# Biaxial strain in the (0001) plane as a control on the in-plane stress of TaNbCN (P3m1)

The task was to find the biaxial strain in the (0001) plane that brought the in-plane stress of TaNbCN (P3m1) to −6.1 GPa, within 0.5 GPa. Calculations were done with PBE in GPAW 26.7.0. The search was limited to the settings for which runs were possible, namely -2.4, -1.2, +1.2 and +2.4 %.

The first run, at +2.4 %, gave 3.2 GPa. The value was too high. Since more stretching needs more tensile stress, the next run used −1.2 %, which gave −2.7 GPa. A straight line through the last two runs reached the target at about −3.3 %. The nearest available setting was −2.4 %, which gave −6.4 GPa. The value was within the tolerance, which ended the search.